Using v2-sregTM in VASP 6.6.1, we calculate the density of states near the Fermi level of 8 crystals that contain arsenic one at a time until one comes to 0.38 states/eV per atom, within 0.01 states/eV per atom. The calculations start from structures that had already been relaxed with r2SCAN.

For every candidate we already know the mean atomic mass, given in the following table.

| candidate | mean atomic mass (u) |
|---|---|
| InAs (rock salt) | 94.9 |
| Cu3AsSe4 (I-42m) | 72.7 |
| In2AsN (R3m) | 79.6 |
| GaBSbAs (Pmm2) | 69.3 |
| AlB3As3N (P3m1) | 37.3 |
| AlGa3As3N (P3m1) | 59.4 |
| WAs2 (C2/m) | 111.2 |
| Ga3BAs3N (Cm) | 57.3 |

Among crystals that contain arsenic, a higher mean atomic mass has mostly gone together with a higher density of states near the Fermi level in earlier results. This helps us decide which candidate to try. For the first candidate, GaBSbAs, the calculation gives 0.04 states/eV per atom. Since this falls short, the next candidate should have a higher mean atomic mass. We take WAs2, with 111.2 u, and get 0.38 states/eV per atom. This is the crystal we were looking for, and the search ends here.